Which of 10 crystals that contain aluminium comes to a Young's modulus of 94 GPa, within 4 GPa, is found by calculating the candidates one after another with MACE-MPA-0 in MACE. The starting point is the volume per atom of each candidate, which earlier calculations have already supplied:

| candidate | volume per atom (Å³) |
|---|---|
| La2LuAlO6 (Pm) | 16.95 |
| AlCoNO (Pmc2_1) | 11.44 |
| Al2Ga2PN3 (Cm) | 13.46 |
| AlNiCu2 (P3m1) | 12.33 |
| AlInBAs3 (P3m1) | 22.32 |
| AlGa2As2N (Imm2) | 18.54 |
| AlCuAgPt (Pmmm) | 14.63 |
| Y3Al4InO12 (R3) | 11.49 |
| ScAlGaN3 (Imm2) | 9.99 |
| Al4CoPt (P4/mmm) | 16.07 |

The choice of candidates is guided by what earlier results show for crystals that contain aluminium: a larger volume per atom usually comes with a lower Young's modulus.

Starting with ScAlGaN3, we find a Young's modulus of 274 GPa.

The last result lies above the target, which calls for a larger volume per atom. The candidate AlInBAs3, at 22.32 Å³, yields 69 GPa.

This is too low, so the next candidate should have a smaller volume per atom: La2LuAlO6, with 16.95 Å³. It gives 97 GPa.

The value now falls within the accepted range around the target, so this is the crystal the search was after.